At which thickness of a film with (110) faces does the band gap of CdS (zinc blende) reach 1.943 eV, within 0.020 eV? Calculations with PBE in SIESTA 5.4.2 answer this. Only the values 6.3, 10.5, 14.6 and 18.8 Å can be sampled in the calculations.

The starting point is 10.5 Å. It gives 1.721 eV.

The value is too low. With one run, the direction is not yet known. A second run at 18.8 Å gives 1.480 eV.

The direction was wrong. A run on the other side, at 6.3 Å, gives 1.931 eV.

This result lies close enough to the target of 1.943 eV. The search stops after three runs.